On the pressure required for a given minimum optical phonon frequency of RbAgI2 (P-3m1)

At what pressure does the minimum optical phonon frequency of RbAgI2 (P-3m1) reach 69.81 cm⁻¹, to within 1.00 cm⁻¹? This question is addressed here by calculations with PET-MAD-S 1.6 in UPET. The set of settings at which calculations were possible is limited to 0, 1, 2, 3 and 4 GPa.

The search begins at 1 GPa, where the value obtained is 56.31 cm⁻¹. Being too low, the first value calls for a second run, since the appropriate direction cannot be inferred from one result. At 3 GPa, the value is 66.81 cm⁻¹. A straight line through the last two results reaches the target at about 3.6 GPa. The nearest available setting is 4 GPa, which gives 70.01 cm⁻¹. This value meets the target of 69.81 cm⁻¹ within the tolerance, so no further runs are required.